Search over biaxial strain in the (001) plane for a wanted density of Ag (fcc)

Sought: the biaxial strain in the (001) plane at which Ag (fcc) has a density of 10.87 g/cm³, within 0.01 g/cm³. Calculations with PBEsol in the unnamed code. Of all settings, only -3, -2, -1 and 0 % can be used for runs.

Starting at 0 %, the result is 10.76 g/cm³. As stretching a crystal usually lowers its density, a value that is too low points to -2 %. That run gives 10.87 g/cm³. That matches 10.87 g/cm³ within tolerance, and the search stops here, after two runs.